For Mg2SeS (Pmmn) I looked for the thickness of a film with (010) faces that gives a minimum direct gap of 2.05 eV, accepting a deviation of up to 0.02 eV. The calculations were done with LDA in SIESTA 5.4.2. The geometries come from an earlier relaxation with PBEsol. My runs are limited to 5.3, 10.6, 16 and 21.3 Å.

Starting point: 16 Å, with a result of 2.15 eV. Too high. A single run gives no direction, so I added a run at 10.6 Å and got 2.36 eV.

That step went the wrong way, so I switched to 21.3 Å on the other side. It gives 2.06 eV. This value is acceptable, and I stopped the search.